We determine the biaxial strain in the (001) plane at which the mean nearest-neighbour distance of Ga2AsP (P-4m2) reaches 2.410 Å to within 0.001 Å, using PBEsol calculations performed with ABINIT 10.8.3. Runs could be performed exclusively at 0, +0.75, +1.5 and +2.25 %, and no intermediate settings were considered.

At 0 %, the first result is 2.390 Å. The value obtained so far is too low. Since stretching a crystal usually moves its atoms apart, the next run used +1.5 %, which gave 2.403 Å. The straight line through the preceding two runs meets the target at roughly +2.31 %. At the nearest available setting, +2.25 %, the result is 2.410 Å. The value thus meets the target of 2.410 Å within the stated tolerance, and the search ends here after three runs.